### Selection of a crystal with a target shear modulus from crystals of four elements

Which of 14 crystals of four elements has a shear modulus of 14.3 GPa, within 2.0 GPa? The candidates are calculated one by one with MACE-MPA-0 in MACE 0.3.16.

The volume per atom of each candidate is known from earlier calculations and is listed below.

```
candidate           volume per atom (Å³)
Sr2HfTaO6 (P4/mmm)                13.784
GaCuBSe4 (I-4)                    21.044
Ba2CoAgAs2 (Pmm2)                 26.834
Hf2TaNiSi4 (Pm)                   15.381
Ga5SbAs2P2 (R3m)                  23.637
GaIn2Tl2Sb5 (Imm2)                35.502
ZnFe6HgC2 (Fm-3m)                 11.305
Ba2VSbO6 (P4/mmm)                 14.048
MgZn4CoO6 (P3m1)                  12.337
TiRuSb2O6 (C2/m)                  13.059
ZrTiSn2O6 (R3m)                   14.356
Ti4FeCuIr2 (R-3m)                 14.591
ZnCdHgSe3 (P3m1)                  28.227
Y6ZnInC2 (P4/mmm)                 23.391
```

Within crystals of four elements, earlier results show a lower shear modulus mostly accompanying a larger volume per atom, which guides the selection.

The search begins with Y6ZnInC2, which gives 50.8 GPa.

Since the value is too high, a candidate with a larger volume per atom follows, namely GaIn2Tl2Sb5 with 35.502 Å³. The calculation gives 15.8 GPa.

This identifies the crystal sought, after two runs.